# Locating a crystal of specified defect formation energy among sulfur vacancies in crystals that contain sulfur

Among 10 sulfur vacancies in crystals that contain sulfur, one is sought whose defect formation energy lies within 0.1 eV of 1.8 eV. The defect formation energy is obtained candidate by candidate from PET-OMat-S+D3(BJ) calculations in UPET 0.3.1.

The maximum shift of a host atom of each candidate is known from earlier calculations and is listed below.

```json
[
  {"candidate": "W5Se4S6", "crystal structure": "Cm", "defect": "S vacancy (site 5 of 6), cell of 29 atoms", "max. shift of a host atom (Å)": 0.097},
  {"candidate": "WSeS", "crystal structure": "P-6m2", "defect": "S vacancy (site 2 of 2), cell of 35 atoms", "max. shift of a host atom (Å)": 0.059},
  {"candidate": "HfSn3S8", "crystal structure": "Cm", "defect": "S vacancy (site 1 of 8), cell of 23 atoms", "max. shift of a host atom (Å)": 0.631},
  {"candidate": "WMoTeS3", "crystal structure": "P3m1", "defect": "S vacancy (site 1 of 3), cell of 23 atoms", "max. shift of a host atom (Å)": 0.105},
  {"candidate": "TiSnSeS3", "crystal structure": "P3m1", "defect": "S vacancy (site 2 of 3), cell of 23 atoms", "max. shift of a host atom (Å)": 0.326},
  {"candidate": "ZrHfSeS3", "crystal structure": "P3m1", "defect": "S vacancy (site 2 of 3), cell of 23 atoms", "max. shift of a host atom (Å)": 0.063},
  {"candidate": "Mo2Se3S", "crystal structure": "P3m1", "defect": "S vacancy, cell of 23 atoms", "max. shift of a host atom (Å)": 0.081},
  {"candidate": "Mo4Te3S5", "crystal structure": "P3m1", "defect": "S vacancy (site 4 of 5), cell of 35 atoms", "max. shift of a host atom (Å)": 0.218},
  {"candidate": "W2MoSe2S4", "crystal structure": "Cm", "defect": "S vacancy (site 1 of 4), cell of 26 atoms", "max. shift of a host atom (Å)": 0.078},
  {"candidate": "Hf3SeS5", "crystal structure": "Cm", "defect": "S vacancy (site 3 of 5), cell of 26 atoms", "max. shift of a host atom (Å)": 0.270}
]
```

Earlier results for sulfur vacancies in crystals that contain sulfur show that those with a larger maximum shift of a host atom mostly have a lower defect formation energy. This guides the choice of candidate.

The S vacancy in TiSnSeS3 is taken first. Its defect formation energy is 2.9 eV.

With the result above the target, the S vacancy in HfSn3S8 follows, having a maximum shift of a host atom of 0.631 Å, which is larger. Its result is 1.8 eV.

That result is within the tolerance, and this crystal is therefore the one sought.